# Selection of a crystal with a target volume per atom from crystals that contain cadmium

Among 12 crystals that contain cadmium, a crystal is sought whose volume per atom equals 20.3 Å³ to within 0.7 Å³. Candidates are calculated one after the other with PBE in Quantum ESPRESSO. For all candidates, the mean atomic mass is available beforehand. The values are as follows.

| candidate | structure | mean atomic mass (u) |
|---|---|---|
| Cd4SiSnO8 | F-43m | 52 |
| Zn4CdSe5 | I-4m2 | 77 |
| Li4ZnCd3As4 | P-43m | 61 |
| La2CdSi | Amm2 | 105 |
| Al2CdSe4 | spinel | 69 |
| AlCd3 | P-6m2 | 91 |
| Mn2CdTe3 | P-6m2 | 101 |
| CdNiS2 | P3m1 | 59 |
| Mg2Cd2Te2SeS | Pmm2 | 80 |
| Cd2B2O5 | P-1 | 36 |
| Cd4PbSe5 | Imm2 | 105 |
| TiCdSO2 | P4/mmm | 45 |

The choice is guided by earlier results for crystals that contain cadmium, in which those with a higher mean atomic mass mostly also have a larger volume per atom.

A first calculation for TiCdSO2 yields 15.0 Å³. As the value falls short of the target, the next candidate is chosen with a higher mean atomic mass. This is Li4ZnCd3As4 (61 u), which yields 20.4 Å³. The search is complete, since this crystal meets the target, 20.3 Å³.